Target minimum direct gap of YAlO3 (R32): scan over strain along [1-100] under uniaxial stress

Calculations with PBE in CP2K 2026.2 were run for YAlO3 (R32) to find the strain along [1-100] under uniaxial stress giving a minimum direct gap of 4.468 eV, within 0.010 eV. Structural relaxation had been carried out earlier with PBEsol, and the relaxed structures were used as given. Only the settings -1.2, 0, +1.2 and +2.4 % were accessible to the calculations.

At +1.2 %, the first calculation gave 4.277 eV. The value was below the target. Since a single run gave no direction, we tried 0 % next, which gave 4.373 eV. Drawing a straight line through the last two results gave about -1.2 % for the target. The run at -1.2 %, the nearest possible setting, gave 4.468 eV. This was within the tolerance, and the search ended there.